A transverse speed of sound of 3.930 km/s, with a tolerance of 0.060 km/s, is to be found among 15 crystals that contain cobalt. Each candidate is calculated separately with MACE-MPA-0 in MACE.

The mean atomic mass is already known for every candidate and is listed below.

| candidate | structure | mean atomic mass (u) |
|---|---|---|
| Co2RhW | P4/mmm | 101 |
| HfCoNiSi2 | C2/m | 70 |
| CoNiCu | Cm | 60 |
| ZrCo6Si3Ge3 | P-6m2 | 57 |
| MgCo2O4 | Pmmn | 29 |
| TaCo2Rh | P4/mmm | 100 |
| CoTc3 | Imm2 | 87 |
| CoCuTe4 | P2_1/c | 105 |
| CoNiB | Fmmm | 43 |
| Fe2Co3Pt2 | I4/mmm | 97 |
| La7Co3 | P6_3mc | 115 |
| MgCo6Si6 | P6/mmm | 42 |
| Fe3Co2 | C2/m | 57 |
| MnFe2Co2Ni7 | P-4m2 | 58 |
| Co2Te3 | R-3 | 100 |

Among crystals that contain cobalt, transverse speed of sound mostly falls as mean atomic mass rises according to earlier results. This trend was used to pick the next candidate.

1. MnFe2Co2Ni7 was calculated first and gives 3.424 km/s.
2. To bring the result up, MgCo6Si6 was tried, having a lower mean atomic mass of 42 u. It gives 3.950 km/s.

This crystal is thus the one that was sought, found after two runs.